The aim is to find the biaxial strain in the (001) plane at which SrZn2Ge2 (I4/mmm) has a strain normal to the plane of -1.2 %, to within 0.2 %. Calculations were performed with SevenNet-0 using SevenNet. Calculations are available only at the following settings: -2, -1, +1 and +2 %.

A first calculation at -1 % gives 1.3 %. As a crystal that is stretched in a plane usually gets thinner across it, and the value obtained so far was too high, the search continued with +1 %. The result was -1.2 %. This is within the tolerance, and the search ends here.